The question is which of 10 crystals of space group P4/mmm has a volume per atom of 16.56 Å³, within 0.50 Å³. The volume per atom is calculated with PBE in VASP 6.6.1, one candidate at a time.

The mean atomic mass of each candidate is already known and is listed below.

\begin{tabular}{lr}
\hline
candidate & mean atomic mass (u) \\
\hline
TiCo6W & 73.16 \\
Sr2RuSnO6 & 49.10 \\
NaEuCd2 & 99.94 \\
MnFe2Ni9 & 57.91 \\
GaInSe2 & 85.62 \\
IrRu & 146.64 \\
Tb2Cd8Ni & 115.98 \\
TiRu2W & 108.46 \\
CaCoCO2 & 28.60 \\
Ca2GaAuO4 & 51.36 \\
\hline
\end{tabular}

The choice of candidates rests on earlier results for crystals of space group P4/mmm: those with a higher mean atomic mass mostly have a larger volume per atom.

1. I started with MnFe2Ni9. Its volume per atom comes out as 11.20 Å³.
2. The result is below the target, so I took NaEuCd2, with a higher mean atomic mass of 99.94 u. It gives 28.60 Å³.
3. The last two results give a linear estimate of about 70.86 u for the mean atomic mass. Among the remaining candidates, TiCo6W is nearest at 73.16 u. It gives 11.48 Å³.
4. A straight line through the last two results puts the target at a mean atomic mass of about 81.11 u. Of those left, GaInSe2 comes nearest (85.62 u), and it gives 23.79 Å³.

The search is finished without a match. Going by the results so far and the rule that guided the search, the mean atomic mass of the wanted crystal should lie between 73.16 u and 85.62 u, and none of the untried candidates lies in that range. The closest result was that of TiCo6W, at 11.48 Å³. This took four runs in total.